## Finding the biaxial strain in its plane that gives GeSe (single layer) a target band gap

Here the goal is a band gap of 1.08 eV for GeSe (single layer), to within 0.02 eV, by adjusting the biaxial strain in its plane. I did the calculations with PBEsol in FLEUR. Keep in mind that I can only compute at 0, +0.75, +1.5 and +3 %.

At +0.75 % the first calculation gives 0.95 eV. The value is below the target, and with a single point I can't tell the direction, so I tried +1.5 % next, which gives 1.02 eV. That moves toward the target but falls short, so I pushed on to +3 %. The result is 1.13 eV. I ended up bracketing 1.08 eV between +1.5 % and +3 %. These are adjacent settings and neither gets within the tolerance. Of the two, +3 % comes closest at 1.13 eV, and linear interpolation puts the target at about +2.32 %.